Looking through crystals of space group Fm-3m that contain cobalt for a given bulk modulus

I am looking for a crystal among 8 crystals of space group Fm-3m that contain cobalt whose bulk modulus is 214.4 GPa, within 0.8 GPa. Each candidate is calculated in turn with MEAM in LAMMPS. Earlier calculations already give the volume per atom for every candidate. These values are collected in the following table.

| candidate | volume per atom (Å³) |
|---|---|
| Co7Pt | 12.1 |
| FeCoNi6 | 11.1 |
| MnFeCo6 | 11.2 |
| Co7Ni | 11.0 |
| Fe3Co | 11.6 |
| CoNi7 | 11.0 |
| FeCo3 | 11.3 |
| CoPt7 | 14.7 |

For crystals of space group Fm-3m that contain cobalt, earlier results suggest that a larger volume per atom mostly goes with a higher bulk modulus, and the choice of candidates follows this.

1. I start with CoPt7, which gives 268.9 GPa.
2. That is too high, so the next candidate should have a smaller volume per atom: Fe3Co, with 11.6 Å³. It gives 195.8 GPa.
3. The last two results, on a straight line, call for a volume per atom near 12.4 Å³. Co7Pt comes closest with 12.1 Å³ and gives 214.2 GPa.

The search is complete after three runs, since this crystal is the one that was looked for.